Using r2SCAN in the unnamed plane-wave code, the density of MgZn4O5 (C2/m) is calculated at several values of the biaxial strain in the (001) plane until it comes to 6.304 g/cm³, within 0.005 g/cm³. The available settings are -1.5, -1, -0.5 and 0 %. Runs at other values are not possible.

At -0.5 % the result is 6.337 g/cm³. Current value: too high. Because stretching a crystal usually lowers its density, the search moves toward 0 %. Result: 6.304 g/cm³. Since this lies within the tolerance, the setting is accepted and the search ends.